The number of layers required for a chosen band gap in GaS (P6_3/mmc)

We wish to determine the number of layers for which GaS (P6_3/mmc) has a band gap of 1.846 eV, allowing a tolerance of 0.040 eV. Each trial is a calculation with PBE+rVV10L, carried out in VASP. The geometries were not optimized anew: they had been relaxed beforehand with PBE+D3(BJ). The search is restricted to the settings at which runs can be performed, namely 1, 2, 3 and 4 layers.

The first run, at 2 layers, gives 2.066 eV. The value exceeds the target, but one run does not tell us which way to proceed. We therefore try 1 layer, which gives 2.531 eV. The result moved away from the target. A run on the opposite side, at 4 layers, yields 1.743 eV. Since the target is bracketed by the runs at 2 layers and 4 layers, the next run is at 3 layers, between the two. It gives 1.853 eV. The result is within the tolerance, so the target of 1.846 eV is met and no further runs are needed.